Among 8 films with (100) faces, I looked for one with an ionisation energy of 4.88 eV within 0.10 eV, calculating the ionisation energy with HSE06@PBE in GPAW 26.7.0 for one candidate at a time. For the geometries, I used structures relaxed beforehand with a different method, PBE.

Table 1 lists the band gap of each candidate, taken from earlier calculations.

| candidate | crystal structure | film | band gap (eV) |
|---|---|---|---|
| Ga2SeS2(100) | Imm2 | 5.6 Å | 2.69 |
| Al2GaAsN2(100) | P2_1 | 10.3 Å | 2.29 |
| TaSi2BiO8(100) | I-4m2 | 6.9 Å | 4.23 |
| Si5Ge(100) | I-4m2 | 7.8 Å, H-capped | 1.90 |
| Sr2MgB2O6(100) | C2/m | 12.0 Å | 4.82 |
| BaSrF4(100) | Pmn2_1 | 4.0 Å | 8.38 |
| LiP5(100) | Pna2_1 | 15.7 Å | 1.44 |
| LiGeBO4(100) | I-4 | 6.8 Å | 5.07 |

For films with (100) faces, previous results indicate that the ionisation energy is mostly higher when the band gap is larger. This guided my selection.

I started the search with TaSi2BiO8(100), whose ionisation energy came out as 7.58 eV. The result lies above the target, which calls for a smaller band gap. I took LiP5(100), at 1.44 eV, and its calculation gave 4.90 eV. With this result inside the tolerance, I identified this crystal as the one sought.